# Searching crystals that contain iron for a target maximum zone-centre phonon frequency without LO shift

Task: among 14 crystals that contain iron, find one with a maximum zone-centre phonon frequency without LO shift of 239 cm⁻¹, within 20 cm⁻¹. I compute one candidate at a time, using PET-OMat-S in UPET.

From previous calculations, the candidates have the following mean nearest-neighbour distances:

| candidate | structure | mean nearest-neighbour distance (Å) |
|---|---|---|
| Sr2FeOsO6 | P4/mmm | 2.131 |
| FeSiGe | Ima2 | 2.461 |
| FeMoSn | P6_3/mmc | 2.631 |
| Fe4Si3Sn | R3 | 2.340 |
| FeCoN | Pmn2_1 | 1.877 |
| Fe2Pt2SnSb | R3m | 2.658 |
| FeCo6Pd | Pmm2 | 2.467 |
| ZnAl2FeNi2 | Pm | 2.469 |
| Fe4CoNi3 | P4mm | 2.471 |
| TiFeB2 | Pmn2_1 | 2.001 |
| Fe2Co2Ni3 | I4mm | 2.480 |
| GdFe2Ge2 | I4/mmm | 2.508 |
| Ti4CrFe2Ni | R3m | 2.543 |
| Fe4Pd | I4/mmm | 2.507 |

For crystals that contain iron, I know from earlier results that the maximum zone-centre phonon frequency without LO shift is mostly lower when the mean nearest-neighbour distance is larger. I pick candidates accordingly. Ti4CrFe2Ni comes first. It gives 282 cm⁻¹. That is above the target. Next is FeMoSn, with a larger mean nearest-neighbour distance of 2.631 Å. Result: 227 cm⁻¹. This is the crystal I was looking for.